Aim of this experiment: find the biaxial strain in the (0001) plane that brings the electronic permittivity of MgGaInO4 (R3m) to 4.14 (tolerance 0.01). Method: PBEsol, as implemented in VASP 6.6.1. In this protocol, the allowed settings are fixed to -3, -1.5, 0, +1.5 and +3 %. Intermediate settings cannot be run.

We start at -1.5 % and obtain 3.96. This is too low, and one point alone does not tell us which way to move. The second run, at +1.5 %, gives 4.07. The last two runs, joined by a straight line, point to roughly +3.4 %. At +3 %, the nearest setting available, the result is 4.14. With this, the target of 4.14 is met within the tolerance, and the search stops.

The following table summarises the runs in the sequence in which they were performed.

```
strain (%)  electronic relative permittivity
-1.5                                    3.96
1.5                                     4.07
3                                       4.14
```